Among 11 crystals that contain selenium, one with a band gap of 2.3 eV (tolerance 0.1 eV) is sought. Each candidate is calculated in turn with PBEsol in VASP.

The table gives the known mean atomic mass for every candidate.

| candidate | mean atomic mass (u) |
|---|---|
| ZnSnSe2 (P3m1) | 86 |
| Li2ZrSeO6 (R3) | 28 |
| Zn4TeSe3 (R3m) | 78 |
| Y4TeSeO4 (Cmmm) | 63 |
| LaY2Se3 (Immm) | 92 |
| Zn5Te2Se3 (Imm2) | 82 |
| ZnCd3Se2S2 (Cmm2) | 78 |
| Sb4TeSe (P-3m1) | 116 |
| MgCr4CdSe8 (F-43m) | 70 |
| BaAg2SnSe4 (I222) | 98 |
| Zn6Te3SeS2 (P31m) | 77 |

Earlier results for crystals that contain selenium show that those with a higher mean atomic mass mostly have a smaller band gap. This guides the choice. Start with Zn5Te2Se3: 0.8 eV. Too low. Next is Li2ZrSeO6, whose mean atomic mass is lower (28 u). Result: 2.3 eV. This crystal is therefore the answer, found after two runs.